This section determines the strain along [010] under uniaxial stress for which the uniaxial stress of Si9Ge (Cm) is 1.7 GPa within 0.3 GPa. All runs use PBEsol in VASP 6.6.1. Runs are available at -2, -1, +1 and +2 % and at no intermediate or further settings.

The run at −1 % is the first and gives −1.6 GPa. So far the result is too low. From physics, more stretching needs more tensile stress. Accordingly, +2 % was run next, and it gave 3.0 GPa. The straight line through the two most recent results crosses the target at about +1.2 %. At +1 %, the nearest setting available, the result is 1.6 GPa. With 1.6 GPa at +1 %, the target is met after three runs.